Search for a given band gap among crystals that contain aluminium

Which of 9 crystals that contain aluminium has a band gap of 1.29 eV, within 0.10 eV? Candidates are calculated one after another with PBE in GPAW. The crystal structures had been relaxed with PBEsol before these calculations. Below, the candidates appear with their mean atomic mass, which is known in advance.

| candidate | structure | mean atomic mass (u) |
|---|---|---|
| ScAlGa2O6 | Cm | 30.7 |
| AlTlSbP | P3m1 | 96.0 |
| AlGaAsP | Pm | 50.7 |
| Al5Ru3Mo3 | Cm | 66.0 |
| Al2CoNi | Pmma | 42.9 |
| AlBN2 | Pmc2_1 | 16.5 |
| AlGa2N3 | I-4m2 | 34.7 |
| LuAl2InO6 | Cm | 44.0 |
| Al2Ga4Sb3P3 | Pm | 65.9 |

Among crystals that contain aluminium, a higher mean atomic mass has mostly gone with a smaller band gap in earlier results, and the search uses this to choose.

1. The first candidate is AlGa2N3, with a band gap of 2.54 eV.
2. Since the result exceeds the target, AlGaAsP follows, its mean atomic mass being higher at 50.7 u. The result is 1.24 eV.

This crystal matches the target of 1.29 eV and is the one that was looked for. The search ends after two runs.